### Searching crystals of space group P6_422 for a chosen maximum zone-centre phonon frequency without LO shift

Out of 9 crystals of space group P6_422, which one comes to a maximum zone-centre phonon frequency without LO shift of 1156.6 cm⁻¹, within 10.0 cm⁻¹? We check the candidates one after another with PET-MAD-S 1.6 in UPET 0.3.1. To guide the search, the mean atomic mass of each candidate is listed below:

```
candidate  mean atomic mass (u)
TaRu2                       128
SiO2                         20
ZnTe                         96
ZnSe                         72
CrSi2                        36
TaAg2                       132
NbCu2                        73
ZnS                          49
TaIr2                       188
```

The choice is guided by a pattern seen earlier in crystals of space group P6_422. Those whose mean atomic mass is higher mostly have a lower maximum zone-centre phonon frequency without LO shift.

Our first calculation, for ZnSe, gives 228.1 cm⁻¹.

The result is below the target, so we turn to a crystal with a lower mean atomic mass, namely SiO2 (20 u), which gives 1152.8 cm⁻¹.

This crystal fits the target of 1156.6 cm⁻¹, and the search ends here.